We want to find the biaxial strain in the (001) plane at which the strain normal to the plane of PdSe (P4_2/m) comes to 3.2 %, to within 0.3 %, and use PBE calculations in CP2K for this purpose. Runs exist for -3, -1.5, +1.5 and +3 % and for no other settings, so the question has to be answered on this grid.

At -1.5 %, the starting point, the result is 1.6 %. As a crystal that is stretched in a plane usually gets thinner across it, and the present value is too low, the search moves towards -3 %. With this setting we obtain 3.2 %. Since this lies within the tolerance, no further runs are needed. In total the search took two runs.